**Mean nearest-neighbour distance of Pd2Ge (P6_3/mmc) and the pressure required for a given value**

Calculations with PBEsol in VASP are carried out at several values of the pressure until the mean nearest-neighbour distance of Pd2Ge (P6_3/mmc) lies within 0.002 Å of 2.542 Å. Results can be obtained at 0, 2.5, 5, 7.5 and 10 GPa and at no other setting.

The first calculation, at 0 GPa, yields 2.569 Å. The search has so far produced a value that is too high. Because pressure usually brings the atoms closer together, it proceeds to 5 GPa, where the result is 2.546 Å. The previous step moved towards the target without reaching it. Continuing to 7.5 GPa yields 2.536 Å. The target of 2.542 Å lies between the results for 5 GPa and 7.5 GPa, which are neighbouring settings, but neither falls within the tolerance. The closer of the two is 5 GPa, at 2.546 Å. A linear interpolation between them reaches the target at about 6.0 GPa.